To find the strain along [001] under uniaxial stress that brings the mean nearest-neighbour distance of EuMg (CsCl type) to 3.455 Å within 0.001 Å, runs with PBE in VASP 6.6.1 are made at several settings. Runs could be performed at -3, -2, -1 and 0 % and at no other settings.

At 0 %, the first run yields 3.463 Å. Here the value was too high, and stretching a crystal usually moves its atoms apart. The next setting chosen on that basis was -1 %, giving 3.461 Å.

Going further in the same direction, a run at -2 % gives 3.458 Å. Drawing a straight line through the last two results puts the target near -3.0 %, so the next run is at -3 %, the closest setting available. It gives 3.455 Å. That result is within the tolerance, and no further runs were needed.